Selecting from single layers for a required work function

The aim is to find which of 12 single layers has a work function of 4.23 eV to within 0.05 eV. Candidates are taken one at a time and calculated with vdW-DF-C09 in SIESTA.

The table below gives the mean nearest-neighbour distance for each candidate, taken from earlier calculations.

```
candidate  mean nearest-neighbour distance (Å)
Hf3SnS8                                   2.55
NbWMoS6                                   2.42
TaWMoS6                                   2.42
CoTe2                                     2.55
CuI2                                      2.57
TiWSe4                                    2.55
YCl                                       2.75
HfSnSe2S2                                 2.62
VWSe4                                     2.52
LaTe3                                     3.19
InSbSe3                                   2.78
NiSb2Te4                                  2.86
```

In single layers, as earlier results show, the work function mostly decreases as the mean nearest-neighbour distance becomes larger. This served as our guide in the search.

The search begins with VWSe4. Its work function is 5.59 eV. The result is above the target. We therefore pick NiSb2Te4, whose mean nearest-neighbour distance is larger at 2.86 Å, and obtain 4.25 eV. This crystal is the one the search was after. Finding it took two runs in total.